### Finding the pressure that gives Ta2HgMo (Heusler) a chosen volume per atom

This section looks for the pressure that gives Ta2HgMo (Heusler) a volume per atom of 17.2 Å³, allowing a tolerance of 0.1 Å³. The calculations were carried out with PBEsol in the unnamed plane-wave code. Because the available runs cover just 0, 4, 8 and 12 GPa, the question can only be answered to the resolution of these settings.

The search began with a run at 0 GPa, giving 17.4 Å³. It is known that pressure lowers the volume per atom. As the result up to this point was too high, this pointed towards 4 GPa, which gave 17.1 Å³. Since this is within the tolerance, the search stopped at this point, having taken two runs. An interpolation between the runs suggests that exactly 17.2 Å³ corresponds to about 2.67 GPa.